Calculations with PBEsol in GPAW 26.7.0 were used to find the biaxial strain in the (001) plane that brings the minimum direct gap of AlSb (zinc blende) to 1.29 eV within 0.01 eV. The computed settings are restricted to 0, +0.5, +1 and +1.5 %.

A first run was made at 0 %. It gives 1.50 eV.
A value that is too high at the very end of the range leaves only the settings on one side to be tried, and the search accordingly moved to +0.5 %, where the result was 1.43 eV.
A linear estimate based on the last two runs gives about +1.50 %. Of the available settings, +1.5 % is closest. It yields 1.29 eV.
The deviation from the target of 1.29 eV is within the tolerance, and the search ends after three runs.